Finding the shear strain between [010] and [001] that gives TiTa2VSi4 (Pmm2) a chosen mean nearest-neighbour distance

This part searches for a value of the shear strain between [010] and [001] that brings the mean nearest-neighbour distance of TiTa2VSi4 (Pmm2) to 2.5854 Å. Results within 0.0020 Å count as a match. The method is r2SCAN, and the program is VASP 6.6.1. The calculations can only be done at 0, +2.25, +4.5 and +6.75 %.

At +4.5 %, the first run gives 2.5553 Å. The first result is too low. It is not yet clear which way to go. To find out, a run at +2.25 % follows. It gives 2.5728 Å.

Following a straight line through the last two points, the target lies near +0.6 %. The next run is therefore at 0 %. It gives 2.5850 Å. The target of 2.5854 Å is met within the tolerance. The search took three runs.